The task is to find the biaxial strain in the (0001) plane that brings the density of MgZnO2 (P3m1) to 4.06 g/cm³, within 0.01 g/cm³. Each run is a calculation with PET-OMat-S in UPET 0.3.1. Only the settings -1, -0.5, 0, +0.5 and +1 % are available for the calculations.

The first run is at 0 %. It gives 4.10 g/cm³.

The value so far is too high. We know that stretching a crystal usually lowers its density. This tells us which side to search. The next setting is +1 %, and it gives 4.06 g/cm³. The result agrees with the target 4.06 g/cm³ within the tolerance. We stop after two runs.